# Screening sheets that contain indium for effective electron mass

To find which of 16 sheets that contain indium has an effective electron mass of 0.352 mₑ within 0.010 mₑ, candidates are calculated singly with PBE in VASP.

The table lists the minimum direct gap of each candidate from earlier calculations.

| candidate | minimum direct gap (eV) |
|---|---|
| InGeSbTe4 | 0.7 |
| InCl | 2.8 |
| InGeBiS4 | 0.7 |
| In2NCl | 0.9 |
| AlInCdS4 | 1.0 |
| AlInCdSe4 | 0.4 |
| YInS2Cl2 | 2.9 |
| InBi2SbTe6 | 0.9 |
| In3Se2S | 1.6 |
| In2Te3 | 0.7 |
| InI | 2.2 |
| InGeBiTe4 | 0.7 |
| InBr | 2.4 |
| InSnBiTe4 | 0.7 |
| YInSe2Cl2 | 2.4 |
| InSbSe3 | 1.2 |

For sheets that contain indium, earlier results link the minimum direct gap to the effective electron mass: where the minimum direct gap is larger, the effective electron mass is mostly larger. The choice of candidates follows this. InBr comes first and gives an effective electron mass of 0.288 mₑ. Too low, so the search moves to a larger minimum direct gap. InCl, with 2.8 eV, gives 0.352 mₑ. This is the crystal that was looked for, and the search ends.